Using PBEsol in the unnamed plane-wave code, I vary the share of As replaced by Sb until the lattice parameter b of Al3Ga4InAs8 (Pm) is 4.198 Å to within 0.020 Å. The settings open to me are 0, 12.5, 50, 75 and 100 %, and nothing else.

Starting at 12.5 %, I get 4.086 Å. Below target. One run is not enough to choose a direction, so next is 0 %, giving 4.043 Å. A straight line through the last two runs reaches the target at about 45 %. The nearest setting available is 50 %, which gives 4.203 Å. That matches 4.198 Å within tolerance. Done.

Below is each run I described above, listed in the order of running.

| share replaced (%) | b (Å) |
|---|---|
| 12.5 | 4.086 |
| 0 | 4.043 |
| 50 | 4.203 |